Looking among crystals that contain germanium for one with the wanted mean nearest-neighbour distance

Which of these 13 crystals that contain germanium has a mean nearest-neighbour distance of 2.1186 Å, within 0.0400 Å? To find out, I calculate the mean nearest-neighbour distance for one candidate at a time with PET-OMat-S in UPET. The table below gives the known mean atomic mass of each candidate.

```
candidate,structure,mean atomic mass (u)
GeB4,R-3m,23.2
Ni3Pt2Si3Ge2,P3m1,79.6
ZrWGe2,P-6m2,105.1
MnZnGe,P4/nmm,64.3
GaGeSnSb3Te8,Pm,117.7
CoNiGe2,Pmc2_1,65.7
GeSb2S4,I-4m2,63.5
Si5Ge4SnC2,Cm,47.8
Rh3Ge,Cu3Au type,95.3
CrGeTe2,Pnnm,95.0
Pd4Pt2Ge3,Amm2,114.9
Ge5SnN8,I-4,42.4
Ge2SnN4,Cc,45.7
```

In earlier results for crystals that contain germanium, the ones with a higher mean atomic mass were mostly also the ones with a larger mean nearest-neighbour distance, and that guided the order of the search.

1. The first candidate was GaGeSnSb3Te8, with a mean nearest-neighbour distance of 2.9419 Å.
2. Since the result is above the target, I moved to a lower mean atomic mass and took Si5Ge4SnC2 (47.8 u), which gave 2.1449 Å.

Since that is close enough to 2.1186 Å, this crystal is the one the search was meant to find, and the search ends after two runs.